We want to find, among 9 crystals that contain phosphorus, a crystal with a width of the top valence band of 1.28 eV, allowing 0.10 eV either way. The width of the top valence band is calculated for one candidate after another with PBE in the unnamed plane-wave code.

We already have the mean atomic mass for all the candidates, as listed here.

| candidate | mean atomic mass (u) |
|---|---|
| AlP (P6_422) | 28.98 |
| BP (P4_2/mnm) | 20.89 |
| BP (zinc blende) | 20.89 |
| YP (zinc blende) | 59.94 |
| GaP (zinc blende) | 50.35 |
| CdSiP2 (chalcopyrite) | 50.61 |
| InP (Pm-3n) | 72.90 |
| ZnSnP2 (chalcopyrite) | 61.51 |
| AlP (zinc blende) | 28.98 |

Earlier results tell us something helpful about crystals that contain phosphorus: those with a higher mean atomic mass mostly have a smaller width of the top valence band. We let this guide the search.

We start with AlP (P6_422). The calculation gives 1.78 eV. We are above the target, so we go to GaP, whose mean atomic mass of 50.35 u is higher. This gives 3.28 eV. For GaP the value went the wrong way, which the rule of thumb did not predict. This shows the mean atomic mass is only part of the story, and the search continues. To bring the value down toward the target, we try InP, with a higher mean atomic mass of 72.90 u. The result is 1.25 eV. We are now close enough to the target of 1.28 eV, and this crystal is the one we wanted.